Finding the share of Te replaced by Se that gives MoTe2 (P6_3/mmc) the density we want

Our goal here is a density of 7.322 g/cm³ for MoTe2 (P6_3/mmc), within 0.040 g/cm³. We vary the share of Te replaced by Se and calculate each setting with rev-vdW-DF2 in Quantum ESPRESSO 7.5. The runs are limited to 0, 25, 50, 75 and 100 %, and nothing in between.

Our first try is at 25 %, and it comes out at 7.452 g/cm³. That lands above the target. To see which way to go, we run a second time at 75 % and get 7.082 g/cm³. We take a linear estimate through the last two runs: about 43 %. The nearest available setting, 50 %, gives 7.307 g/cm³. We are within the tolerance now, so we can stop. In total it takes three runs.